## Searching films that contain oxygen for a chosen electron affinity

Which of 9 films that contain oxygen has an electron affinity of 4.350 eV, to within 0.070 eV? We calculate the electron affinity for one candidate at a time, using PBE0@PBE in GPAW. The crystal structures used here had already been relaxed with LDA, which is a different method. Earlier calculations give the band gap for every candidate, as shown here.

```
candidate,crystal structure,film,band gap (eV)
ZrO2(010),P2_1/c,5.2 Å,4.3
ZnO(100),P4_2/mnm,11.1 Å,3.5
SiGeO4(001),P-42_1m,11.1 Å,3.8
Mg2ZnCdO4(11-20),P3m1,6.6 Å,4.0
NaNbO3(11-20),R3c,8.1 Å,5.5
Si4SeO7(110),–,"12 Å, Se at the surface",4.5
Si4SO7(110),–,"12 Å, S at the surface",5.2
AlGaO3(100),C2/m,11.5 Å,5.9
YTaO4(010),P2/c,16.1 Å,6.9
```

In earlier results for films that contain oxygen, the band gap and the electron affinity mostly move in opposite directions, with a larger band gap going with a smaller electron affinity. This tells us which candidate to pick. Our first calculation is for ZrO2(010), and it gives 0.980 eV. Since the value is too low, we look for a smaller band gap. SiGeO4(001) has 3.8 eV, and its result is 4.316 eV. That falls within the tolerance, so the search among the crystals is complete.